I tried to identify which of 13 crystals of space group C2/m has a transverse speed of sound matching 3.66 km/s within 0.09 km/s. For this I ran SevenNet-l3i5 calculations in SevenNet, one candidate at a time.

Since the mean atomic mass was already available for all candidates, I collected it in this table.

| candidate | mean atomic mass (u) |
|---|---|
| Ca4AgAuO6 | 47 |
| Li2Al3CuO6 | 21 |
| WMo3Si8 | 58 |
| Ta6Nb | 168 |
| CoRhIr2 | 137 |
| La2TeSO2 | 78 |
| NbW3Si6Ge2 | 80 |
| Na2AlGaO4 | 26 |
| ScGaO3 | 33 |
| ScTaPb2S6 | 83 |
| Na6ZnAl2 | 29 |
| TaPb2AsS6 | 86 |
| NaCuO2 | 30 |

For crystals of space group C2/m, earlier results suggest that the transverse speed of sound is mostly lower when the mean atomic mass is higher. I used this rule to pick candidates.

The first candidate I calculated was Ta6Nb, and its transverse speed of sound came out as 1.12 km/s. Because the result was too low, I looked for a lower mean atomic mass and chose WMo3Si8 at 58 u. I got 3.66 km/s. This crystal is the one I was looking for, so the search ended there.